At what biaxial strain in the (001) plane does the mean nearest-neighbour distance of Si5Ge3 (Pmm2) reach 2.416 Å, to within 0.002 Å? This question is addressed here by calculations with Tersoff in LAMMPS. The set of settings at which calculations were possible is limited to 0, +1.5, +3 and +4.5 %.

At 0 %, the initial run yields 2.376 Å.

At this stage the result is too low. It is known that stretching a crystal usually moves its atoms apart, and the search therefore moves to +1.5 %. This setting gives 2.389 Å.

The last two results, joined by a straight line, indicate a setting of about +4.6 %. The next run uses the closest available value, +4.5 %, and gives 2.416 Å.

This lies within the tolerance around the target of 2.416 Å, and the search ends after three runs.